Target: an effective hole mass of 0.96 mₑ, within 0.06 mₑ. Candidates: 11 crystals of two elements. Method: rev-vdW-DF2 in Quantum ESPRESSO 7.5, one candidate per run. The table lists the minimum direct gap for each candidate, taken from earlier calculations.

\begin{tabular}{lrr}
\hline
candidate & structure & minimum direct gap (eV) \\
\hline
PdO2 & CdI2 type & 1.318 \\
MgCl2 & R-3m & 5.338 \\
SnCl2 & Pnma & 3.304 \\
P2S3 & P2\_1/c & 2.140 \\
SnS & Pnma & 0.950 \\
Si3H & P-3m1 & 1.359 \\
Ge2O3 & Cmcm & 2.448 \\
P2S3 & Pnma & 0.879 \\
Na2S & rutile & 1.776 \\
BN & Fmm2 & 4.539 \\
GaTe & C2/m & 0.643 \\
\hline
\end{tabular}

Within crystals of two elements, earlier results indicate that the effective hole mass is mostly larger where the minimum direct gap is larger. This guides which candidate comes next. The search starts with Si3H, which gives 0.31 mₑ. The value falls short of the target, which points to a larger minimum direct gap. Ge2O3, with 2.448 eV, gives 1.71 mₑ. Drawing a straight line through the two latest points gives a minimum direct gap near 1.865 eV, so Na2S (1.776 eV) is next. It gives 0.99 mₑ. The target is met by Na2S, at 0.99 mₑ, after three runs.